Which of 11 crystals of space group C2/m has a transverse speed of sound of 3.9 km/s, within 0.1 km/s? To answer this, SevenNet-l3i5 calculations are run in SevenNet on one candidate after another. The following table gives the mean atomic mass of each candidate, which is known beforehand.

```
candidate   mean atomic mass (u)
Hf3VO8                     59.53
CrCo2Se4                   69.39
W2Mo5                     121.06
ScAlInN3                   38.13
Sc2Al2InN5                 32.87
Na2AlGaO4                  25.84
Ga3AlN4                    36.52
HfTa3O8                    70.78
Ca2SnTeO6                  42.25
RbSrFe4As4                 69.62
CoNi2Sn2S2                 68.27
```

For crystals of space group C2/m, it is known from earlier results that the mean atomic mass and the transverse speed of sound mostly move in opposite directions: those with a higher mean atomic mass tend to have a lower transverse speed of sound. This served as a guide in choosing.

The first candidate is RbSrFe4As4, and its transverse speed of sound comes out as 2.1 km/s.

As this is below the target, the next candidate is Na2AlGaO4, whose mean atomic mass of 25.84 u is lower. Its calculation yields 4.3 km/s.

By a linear estimate from the last two runs, the target lies at a mean atomic mass of about 33.80 u. The calculation for the nearest remaining candidate, Sc2Al2InN5 with 32.87 u, gives 4.4 km/s.

For Sc2Al2InN5, the value moved away from the target rather than towards it. The mean atomic mass therefore does not determine the outcome on its own, and the search goes on. With the result too high, Ca2SnTeO6 is chosen next for its higher mean atomic mass of 42.25 u. It gives 3.3 km/s.

A linear estimate from the two most recent results places the target near a mean atomic mass of 37.13 u. Among the crystals left, Ga3AlN4, with 36.52 u, is closest and yields 3.9 km/s.

This value meets the target within the tolerance, so this crystal is the one being looked for.